We used MACE with MACE-MPA-0 to work out which strain along [0001] under uniaxial stress gave ScAl3O6 (R3) a maximum zone-centre phonon frequency without LO shift of 688.88 cm⁻¹, allowing 1.00 cm⁻¹ either way. Only the settings 0, +1.2, +2.4 and +3.6 % are admissible for the calculations.

We opened with a run at 0 %. It returned 704.06 cm⁻¹. That first run, at the outermost setting, gave a value that was too high. Nothing lay past it, so we went the other way to +1.2 %, and the result was 696.26 cm⁻¹. Going by a straight line through the two latest results, the target sat at roughly +2.3 %. The closest setting on offer was +2.4 %, which came out at 688.64 cm⁻¹. This result was close enough to the target of 688.88 cm⁻¹, and the search ended after three runs.